Ba2TaBiO6 (R-3), minimum direct gap. Want 3.952 eV, within 0.030 eV. Will scan pressure. DSH calculations in VASP 6.6.1. Structures were relaxed beforehand with a different method, r2SCAN. The available settings are 0, 5, 10, 15 and 20 GPa. Nothing in between can be run.

First calculation at 0 GPa gives 4.359 eV. Too high at the first run, which sat at the edge of the settings. So we can only go one way. The next run uses 5 GPa. Result: 4.224 eV. A line through the last two points hits the target near 15.1 GPa. Closest option is 15 GPa. Got 3.951 eV. The result is within the tolerance. The search is finished after three runs.